**Selecting one of the crystals that contain lanthanum by its shear modulus**

Goal: among 9 crystals that contain lanthanum, find one with a shear modulus of 51 GPa within 1 GPa. The shear modulus is computed with SevenNet-0 in SevenNet for one candidate after another. For each candidate, the formation energy is known from earlier calculations:

```
candidate  structure  formation energy (eV/atom)
LaGa2BiO6      P-3m1                      −2.057
LiLa3In4        I4mm                      −0.496
SrLa2SnO6     P2_1/c                      −2.735
LaNbSe4         C2/c                      −1.185
LiLaSb2       P4/nmm                      −0.924
LaS        rock salt                      −2.160
LaY2AlO6      Cmc2_1                      −3.438
LaAgO2          R-3m                      −2.238
NaLaZr2O6       Pmm2                      −3.130
```

Earlier results for crystals that contain lanthanum show that those with a higher formation energy mostly have a lower shear modulus. This relation guides the choice among the candidates. First run: LaGa2BiO6, giving 40 GPa. Since the result is below the target, I picked a crystal with a lower formation energy: SrLa2SnO6, at −2.735 eV/atom. It gives 40 GPa. Below the target, so next comes LaY2AlO6, whose formation energy is lower at −3.438 eV/atom. It gives 51 GPa. That settles it: LaY2AlO6 gives 51 GPa, which meets the target. Total: three runs.